### Finding the share of Ga replaced by Al that gives GaP (zinc blende) a chosen lattice parameter a

The aim here is a lattice parameter a of 5.496 Å for GaP (zinc blende), to within 0.001 Å, by adjusting the share of Ga replaced by Al. Each trial is a calculation with MACE-MPA-0 in MACE. It helps to keep in mind that the calculations cover just 0, 25, 50, 75 and 100 %, and nothing beyond these settings.

At 100 %, the starting point, the result is 5.489 Å.

The first run already used a setting at one end of the available range, and its result came out too low. That leaves only settings on one side to try, so the next run uses 50 %. It gives 5.502 Å.

Drawing a straight line through the two most recent results points to about 73 %. We take the closest setting, 75 %, and get 5.496 Å.

The value now falls within the accepted range around the target, so the search is complete after three runs.